At which share of Cd replaced by Zn does the bulk modulus of CdS (zinc blende) come to 74.3 GPa, within 0.9 GPa? The question was answered with PBEsol calculations carried out in Quantum ESPRESSO. Runs are available at 0, 25, 50, 75 and 100 % and at no other settings, which means the setting in question can only be one of these.

A first calculation at 0 % yields 61.4 GPa. The first run sat at one end of the available settings, and its value came out too low. That left settings on one side only, so the search moved to 25 %, which gave 65.5 GPa.

From a straight line through the last two runs, the target should be reached at about 79 %. The next run is therefore made at 75 %, the nearest setting available, and gives 74.7 GPa. This satisfies the tolerance, and the search is complete.

Taken together, the runs described above are summarized below in the order of their execution.

```
share replaced (%)  bulk modulus (GPa)
0                                 61.4
25                                65.5
75                                74.7
```